HfSn3O8 (P-42m): setting the minimum direct gap by changing the pressure

At which pressure does the minimum direct gap of HfSn3O8 (P-42m) reach 1.903 eV, within 0.010 eV? Calculations with PBEsol in the unnamed code answer this. Only the values 0, 2, 4 and 6 GPa can be sampled in the calculations.

At 2 GPa, the first run gives 1.813 eV. This is too low. One run does not show which way to go, so a second run is made at 6 GPa. It gives 1.935 eV. The results at 2 GPa and 6 GPa bracket the target. A run at 4 GPa, between them, gives 1.875 eV. We found no setting that fits. 4 GPa and 6 GPa are neighbouring settings, and their results bracket the target of 1.903 eV. Both fall outside the tolerance. 4 GPa gives the closest value, 1.875 eV. A straight line between the two results meets the target at about 4.9 GPa.